**Finding a crystal with a given elastic constant C12 among crystals that contain zirconium**

Which of 15 crystals that contain zirconium has an elastic constant C12 of 100 GPa, within 5 GPa? To answer this, the elastic constant C12 of one candidate after another is calculated with PBE in the unnamed code.

The table below gives the volume per atom of each candidate, taken from earlier calculations.

| candidate | volume per atom (Å³) |
|---|---|
| ZrSiO4 (P-42_1m) | 10.4 |
| Zr4HfO10 (I4/m) | 11.1 |
| ZrTa2N3 (P-62m) | 11.9 |
| Sr2ZrHfO6 (P4/mmm) | 14.4 |
| ZrZnAgC2 (I-4m2) | 19.1 |
| Ba3ZrNb2O9 (P-3m1) | 14.3 |
| Zr3Ge3N8 (R-3m) | 12.2 |
| Zr12MnNiTe4 (P-62m) | 21.3 |
| NaZrS2 (R3m) | 20.3 |
| ZrHfN2 (P4/nmm) | 11.9 |
| ZrTiInN (P-6m2) | 16.1 |
| PbZrO3 (cubic perovskite) | 14.7 |
| ZrBe5 (P6/mmm) | 10.4 |
| Sr2ZrMnO6 (P4/mmm) | 12.8 |
| ZrAl3 (I4/mmm) | 17.5 |

Previous work on crystals that contain zirconium indicates that a larger volume per atom usually accompanies a lower elastic constant C12. This relation helps decide which candidate to try next. We begin with Zr3Ge3N8, for which the calculation gives 113 GPa. As the result exceeds the target, we turn to a crystal with a larger volume per atom, namely Sr2ZrMnO6 (12.8 Å³), which yields 113 GPa. The result lies above the target, so the next choice is Ba3ZrNb2O9, with a larger volume per atom of 14.3 Å³. This gives 102 GPa. Its result matches the target of 100 GPa within the tolerance, so the search stops after three runs with this crystal.